Finding the biaxial strain in the (001) plane that gives FeRu2Sn (Heusler) a chosen in-plane stress

The task is to find the biaxial strain in the (001) plane that brings the in-plane stress of FeRu2Sn (Heusler) to 7.47 GPa, within 0.70 GPa. Each run is a PBEsol calculation in VASP. Runs are available only at -2.4, -1.2, +1.2 and +2.4 %.

The first run, at -2.4 %, gives -7.00 GPa. So far the value is too low. We know that more stretching needs more tensile stress. The search therefore moves to -1.2 %. The result is -3.59 GPa. A linear estimate from the last two runs points to about +2.7 %. The closest setting we can use is +2.4 %. The result there is 7.01 GPa. This meets the target within the tolerance. The search took three runs.

For reference, the next table gathers all of these runs in the order in which they were done.

```json
[
  {"strain (%)": -2.4, "in-plane stress (GPa)": -7.00},
  {"strain (%)": -1.2, "in-plane stress (GPa)": -3.59},
  {"strain (%)": 2.4, "in-plane stress (GPa)": 7.01}
]
```